The aim is to find the share of Pb replaced by Zn at which the density of PbSe (rock salt) reaches 7.14 g/cm³, within 0.09 g/cm³. This is determined with PBEsol calculations in VASP. Runs are available at 0, 25, 50, 75 and 100 % and at no intermediate or further settings.

A first run at 25 % results in 7.92 g/cm³. Because the value is too high and one point does not give the direction, the next run is at 50 %. The result is 7.50 g/cm³.

From the last two runs, a linear estimate gives roughly 71 %. The next run is therefore at 75 %, the nearest possible setting, and gives 7.10 g/cm³. This is sufficiently close to the target of 7.14 g/cm³, so the search ends after three runs.